The aim here is to find the isotropic strain at which SiO2 (P3_221) has a volume per atom of 13.09 Å³, to within 0.06 Å³, using PBEsol in the unnamed code. Runs can be carried out at 0, +0.75, +2.25 and +3 % but not in between or beyond these settings.

A first calculation at 0 % yields 12.82 Å³. So far the value is too low. Since a stretched lattice has more volume per atom, the next run moves to the side that this points to, with +2.25 %, and gives 13.71 Å³. A linear estimate from the last two results puts the target near +0.68 %. We therefore run at +0.75 %, the closest available setting, and obtain 13.12 Å³. The result falls within the tolerance, which completes the search in three runs.